### Search among crystals that contain gallium for a prescribed transverse speed of sound

Calculations with PET-OMat-S in UPET 0.3.1 were performed for one candidate at a time, to identify which of 9 crystals that contain gallium has a transverse speed of sound of 2.43 km/s within 0.08 km/s. Values of the mean nearest-neighbour distance from earlier calculations are collected below for all candidates.

```json
[
  {"candidate": "ScGa2In3N6", "structure": "Cm", "mean nearest-neighbour distance (Å)": 2.04},
  {"candidate": "Zn3Ga3Sb2AsS3", "structure": "Cm", "mean nearest-neighbour distance (Å)": 2.44},
  {"candidate": "ScAl3GaInN6", "structure": "Cm", "mean nearest-neighbour distance (Å)": 1.94},
  {"candidate": "Ga3InSbAs3", "structure": "Amm2", "mean nearest-neighbour distance (Å)": 2.57},
  {"candidate": "Al2Ga4As3P3", "structure": "Pm", "mean nearest-neighbour distance (Å)": 2.41},
  {"candidate": "Ga3As2P", "structure": "P3m1", "mean nearest-neighbour distance (Å)": 2.44},
  {"candidate": "Sc6Al3Ga2InN12", "structure": "P-1", "mean nearest-neighbour distance (Å)": 2.15},
  {"candidate": "AlGaFe4O8", "structure": "F-43m", "mean nearest-neighbour distance (Å)": 1.92},
  {"candidate": "Al2GaInSb3As", "structure": "Pm", "mean nearest-neighbour distance (Å)": 2.62}
]
```

Among crystals that contain gallium, a larger mean nearest-neighbour distance has mostly gone with a lower transverse speed of sound in earlier results, and the selection was made accordingly.

1. The search starts with Ga3As2P, which gives 2.94 km/s.
2. The result is too high. The next candidate, Al2GaInSb3As, has a larger mean nearest-neighbour distance (2.62 Å) and gives 2.38 km/s.

This crystal is the one sought, and the search ends after two runs.